Which of these 15 crystals of space group I-4 has a maximum zone-centre phonon frequency without LO shift of 854.9 cm⁻¹, within 30.0 cm⁻¹? To answer that, the candidates were calculated one at a time with PBEsol in VASP.

Previous calculations provide the mean nearest-neighbour distance of all candidates, as follows:

| candidate | mean nearest-neighbour distance (Å) |
|---|---|
| BNO4 | 1.396 |
| CsZnPS4 | 2.278 |
| ZnCdSi2As4 | 2.409 |
| Al5Sb4As | 2.572 |
| BAsO4 | 1.513 |
| Y2AlGaN4 | 2.011 |
| BaSrW2O8 | 1.938 |
| MgHgGe2As4 | 2.490 |
| AlGa4As5 | 2.454 |
| Zr2GeSnO8 | 1.929 |
| Ga4InN5 | 1.967 |
| Al2HgTe4 | 2.663 |
| GeSnSe4 | 2.402 |
| Ge5SnN8 | 1.855 |
| ZrTiS4 | 2.281 |

Earlier results for crystals of space group I-4 show that those with a larger mean nearest-neighbour distance mostly have a lower maximum zone-centre phonon frequency without LO shift. That gives a sensible way to choose which candidate to try.

Starting with BAsO4, the calculated maximum zone-centre phonon frequency without LO shift is 940.9 cm⁻¹.

This is more than the target, which points toward a larger mean nearest-neighbour distance. Ge5SnN8, with 1.855 Å, gives 837.8 cm⁻¹.

This crystal is the answer, since its result is within the tolerance of the target.